Question: at which pressure does the effective electron mass of AlGa2In3P6 (Pm) reach 0.177 mₑ, within 0.010 mₑ? We answer it with calculations using r2SCAN in VASP. The available settings are 0, 1.5, 3 and 6 GPa. There are no runs at any other setting.

The first run is at 0 GPa and gives 0.134 mₑ.

Too low at an extreme setting means the search can only move one way. The next run uses 3 GPa and returns 0.323 mₑ.

Between 0 GPa and 3 GPa the result crosses the target. So 1.5 GPa next, giving 0.183 mₑ.

That is within the tolerance, so the search stops here.